Calculations with PBE in VASP 6.6.1 are used to find the biaxial strain in the (010) plane at which the band gap of Sc2AlIn3N6 (P1) comes to 1.703 eV, to within 0.004 eV. Calculations are available only at -1.5, -0.75, 0, +0.75 and +1.5 %.

Initially, a run is made at 0 %. It returns 1.671 eV. The value is too low, and one run alone does not indicate the direction of change. A second run at -0.75 % is therefore made, giving 1.693 eV. The result approached the target without reaching it, so the search continues in the same direction. At -1.5 % the value is 1.702 eV. This lies within the tolerance, and no further runs are required.